**Screening crystals of four elements for a given minimum direct gap**

Which of 16 crystals of four elements has a minimum direct gap of 1.890 eV, within 0.050 eV? The minimum direct gap is calculated with HSEsol in VASP, one candidate at a time. The structures used here had earlier been relaxed with r2SCAN+rVV10. Each candidate comes with a known mean atomic mass:

| candidate | structure | mean atomic mass (u) |
|---|---|---|
| Al2B4P3N3 | Amm2 | 19.35 |
| Sn3Bi6Te11Se | Cm | 147.27 |
| Sn3Sb6Te11Se | Cm | 122.35 |
| Ge2BiSb3Te8 | Pm | 124.31 |
| Al2B4As3N3 | Amm2 | 30.33 |
| GeSnTeSe | P-6m2 | 99.48 |
| ScGe2SbSe5 | P3m1 | 78.54 |
| ScGe2SbTe5 | P3m1 | 105.55 |
| ScPbPI2 | P-6m2 | 107.39 |
| ScGe2SbS5 | P3m1 | 52.48 |
| PdAs6H12O4 | C2/m | 27.48 |
| PdH12N6O4 | C2/m | 11.59 |
| ScPbPBr2 | P-6m2 | 88.59 |
| ScGeBiTe4 | R3m | 119.57 |
| ScGeBi3Se7 | P3m1 | 108.11 |
| Sc6Sn3Te11Se | Cm | 100.40 |

For crystals of four elements, earlier results show that the minimum direct gap is mostly smaller when the mean atomic mass is higher, so the next candidate is chosen with that in mind.

PdAs6H12O4 comes first. Its minimum direct gap is 1.762 eV. That lies below the target. Choosing a lower mean atomic mass leads to Al2B4P3N3, at 19.35 u, which gives 1.922 eV. Its result matches the target of 1.890 eV within the tolerance, and the search stops after two runs.